Calculations with SevenNet-l3i5 in SevenNet 0.13.0 serve to find the share of Cl replaced by I that brings the mean nearest-neighbour distance of Ca6As2Br3Cl3 (P-4m2) to 2.9078 Å, to within 0.0050 Å. Calculations are available only at 0, 33.3, 66.7 and 100 %, so the answer must be chosen from these settings.

Starting at 0 % gives 2.8917 Å. A value below the target at the extreme first setting leaves only the settings on one side. Of these, 33.3 % comes next and yields 2.9084 Å. This agrees with the target of 2.9078 Å within the tolerance, so the search ends after two runs.